The target is a shear modulus of 38.0 GPa, within 1.0 GPa. The candidates are 12 crystals of space group Im-3m that contain silver. Each is calculated in turn with PET-OMAD-S in UPET.

The table gives the volume per atom for each candidate. These values come from earlier calculations.

```
candidate	volume per atom (Å³)
Sc4CuAg3	18.674
YSc3Ag4	20.261
Mg4Ag3Au	17.517
MgCd3Ag4	17.985
Sc4Cu3Ag	17.290
LiLa3Ag4	24.992
Mg4TlAg3	18.890
Mg3CdAg4	17.759
Sc4Ag3Rh	18.383
Li3LaAg4	19.770
Sc4AgRh3	16.803
Y3ScAg4	22.082
```

Earlier results for crystals of space group Im-3m that contain silver show a pattern. Those with a larger volume per atom mostly have a lower shear modulus. This guides the choice.

First candidate: Sc4CuAg3, with a shear modulus of 33.9 GPa.

The result lies below the target. So we move to a smaller volume per atom. Mg3CdAg4, with 17.759 Å³, gives 24.6 GPa.

This result of Mg3CdAg4 runs against the guide. So the volume per atom is not the only thing that counts. We go on with the search. To bring the value up, Sc4AgRh3 is next, as its volume per atom is smaller (16.803 Å³). The result is 40.0 GPa.

The linear estimate from the last two results is a volume per atom of about 16.927 Å³. The closest remaining candidate is Sc4Cu3Ag, with 17.290 Å³. Its result is 38.3 GPa.

This crystal meets the target of 38.0 GPa. The search stops here.